At which pressure does the effective hole mass of MnGeO3 (R-3) come to 2.60 mₑ, within 0.01 mₑ? This was determined from r2SCAN calculations performed in VASP. Runs are available at 0, 5, 10, 15 and 20 GPa and at no other settings.

The first run was performed at 0 GPa and gave 2.52 mₑ. An extreme setting was used for the first run, and its value fell short of the target. The remaining candidates therefore all lay to one side of it. Moving to 5 GPa gave 2.56 mₑ. A straight line through the last two points reaches the target at about 10.0 GPa. The nearest available setting is 10 GPa, which gave 2.57 mₑ. From a linear estimate through the last two runs, the target should be reached at roughly 25.0 GPa. At 20 GPa, the closest accessible setting, the value was 2.63 mₑ. A linear estimate based on the last two runs places the target near 15.0 GPa. We therefore calculated at 15 GPa, the closest available setting, and obtained 2.60 mₑ. With this value inside the tolerance, the search was concluded.